Which of 10 crystals of space group Pnnm has a Debye temperature of 281.0 K, within 20.0 K? The Debye temperature is calculated for one candidate at a time with r2SCAN in VASP. The table below summarises the mean nearest-neighbour distance for each candidate, taken from earlier calculations.

| candidate | mean nearest-neighbour distance (Å) |
|---|---|
| PtGe2 | 2.505 |
| FeP2 | 2.236 |
| FeS2 | 2.213 |
| InS | 2.525 |
| PtSi2 | 2.391 |
| RuP2 | 2.272 |
| OsP2 | 2.277 |
| CaCl2 | 2.745 |
| RuSb2 | 2.643 |
| FeSe2 | 2.361 |

For crystals of space group Pnnm, earlier results suggest that the mean nearest-neighbour distance and the Debye temperature mostly move in opposite directions. Candidates with a larger mean nearest-neighbour distance are therefore expected to have a lower Debye temperature.

Starting with RuSb2, the calculated Debye temperature is 373.9 K. The result lies above the target, which points to a larger mean nearest-neighbour distance. The next candidate is CaCl2, with 2.745 Å, and it gives 271.8 K. The deviation is within the tolerance. The crystal sought has therefore been found after two runs.